### The density of SrTe (rock salt) as a function of biaxial strain in the (110) plane

At what biaxial strain in the (110) plane would the density of SrTe (rock salt) reach 4.56 g/cm³, within 0.01 g/cm³? Calculations with PBE in VASP 6.6.1 were used to find out. Only a fixed set of settings was available for the simulations: -1.2, 0, +1.2 and +2.4 %.

Starting at 0 %, the calculation returned 4.70 g/cm³. The value so far was too high. Since stretching a crystal usually lowers its density, the next run used +2.4 %, which gave 4.56 g/cm³. That settled it. The result lay within the tolerance, and two runs had been enough.